Target: a maximum zone-centre phonon frequency without LO shift of 502.7 cm⁻¹, within 20.0 cm⁻¹, from a pool of 12 crystals of space group I-4m2. Each run covers one candidate, using PBEsol in VASP.

Earlier calculations give the bulk modulus of each candidate, listed below.

| candidate | bulk modulus (GPa) |
|---|---|
| Li2ScInO4 | 109 |
| Mg3Te2Se | 40 |
| InB2AsP2 | 113 |
| AlIn2P3 | 73 |
| ScTaSi2O8 | 232 |
| AlIn2Sb3 | 46 |
| AlIn2As3 | 61 |
| Mg2CdS3 | 59 |
| BaMgGa3 | 48 |
| Ge5C | 87 |
| Al2GaP2N | 108 |
| WMoC | 318 |

For crystals of space group I-4m2, earlier results mostly pair a higher bulk modulus with a higher maximum zone-centre phonon frequency without LO shift. Candidates are picked with this in mind. We start with AlIn2As3, which gives 342.0 cm⁻¹. Below target, so we choose a higher bulk modulus. InB2AsP2 (113 GPa) gives 667.1 cm⁻¹. A straight line through the last two results puts the target at a bulk modulus of about 87 GPa. Of the candidates left, Ge5C comes nearest with 87 GPa, and it gives 510.1 cm⁻¹. This crystal is the one sought, so the search ends after three runs.